Target: a lattice parameter c of 5.709 Å (tolerance 0.002 Å) for Zn2GeSnN4 (Pc), adjusted through the share of Zn replaced by Mg. Method: PBE, VASP 6.6.1. Within this data set, the setting takes the values 0, 25, 50, 75 and 100 % only.

The search starts at 50 %, with a result of 5.716 Å. This is above the target. A single run does not show which direction to take, so a second run was made at 0 %, giving 5.699 Å. From a straight line through the previous two runs, the target is expected at about 29 %. The next run was therefore made at 25 % and gives 5.710 Å. The result agrees with the target of 5.709 Å within the tolerance, so no further runs were made.